## Setting the share of Ni replaced by Pd to get the target lattice parameter c for Ni3C (R-3c)

My goal was a lattice parameter c of 13.14 Å for Ni3C (R-3c), within 0.09 Å, by adjusting the share of Ni replaced by Pd. I did the calculations in the unnamed code at the HSE06 level. Any run I do has to be at one of 0, 16.7, 50, 83.3 and 100 %, as no other settings are possible.

Starting at 16.7 %, I got a value of 12.96 Å. The value was below the target. Since a single run doesn't show the direction, I made a second one at 50 %, which gave 13.42 Å. I could not find a setting within the tolerance. The target, 13.14 Å, lies between what I got for 16.7 % and for 50 %, which are next to each other in the list. 16.7 % is closer, with 12.96 Å, and linear interpolation suggests the target would be reached near 30 %.